The volume per atom of SiGe2Pb (P-4m2) should come to 26.02 Å³, within 0.03 Å³. The biaxial strain in the (001) plane that achieves this is sought with PBEsol in GPAW 26.7.0. The available settings are -1, -0.5, 0, +0.5 and +1 %, and nothing in between can be run.

Starting at 0 % yields 25.88 Å³. The value so far is too low. Since stretching a crystal usually gives it more volume, the next setting is +0.5 %. It gives 26.01 Å³. Here the search ends, since the result is within the tolerance.